# A screen of crystals of space group Pmm2 by formation energy

The aim is to find, among 14 crystals of space group Pmm2, a crystal whose formation energy is -1.645 eV/atom to within 0.070 eV/atom. Candidates were calculated one after another using optB88-vdW in CP2K.

For each candidate, the mean nearest-neighbour distance has already been calculated. These values are collected below.

| candidate | mean nearest-neighbour distance (Å) |
|---|---|
| Ti2BrN2Cl | 2.18 |
| TaNbMo2Se8 | 2.59 |
| TaW2MoS8 | 2.44 |
| Si11Ge | 2.37 |
| V2WMoS8 | 2.38 |
| TaNbW2Se8 | 2.59 |
| Zr2TaNbN4 | 2.23 |
| ReMo3Te8 | 2.75 |
| SiSn2Pb | 2.77 |
| TaNbC2 | 2.27 |
| AlGaSbAs | 2.57 |
| Hf2BrN2Cl | 2.30 |
| ZrVMo2Si4 | 2.55 |
| ReMo3Se8 | 2.55 |

The selection is guided by earlier results for crystals of space group Pmm2: in these, a larger mean nearest-neighbour distance mostly goes with a higher formation energy.

The value obtained for ZrVMo2Si4, the starting candidate, is -0.156 eV/atom. As the result exceeds the target, the search moves to a smaller mean nearest-neighbour distance. The next candidate, Ti2BrN2Cl (2.18 Å), yields -1.792 eV/atom. Linear estimate from the last two results: a mean nearest-neighbour distance of about 2.21 Å. The closest remaining candidate is Zr2TaNbN4, at 2.23 Å. It gives -1.668 eV/atom. The result falls within the tolerance, so this crystal is the one that was looked for, and the search ends after three runs.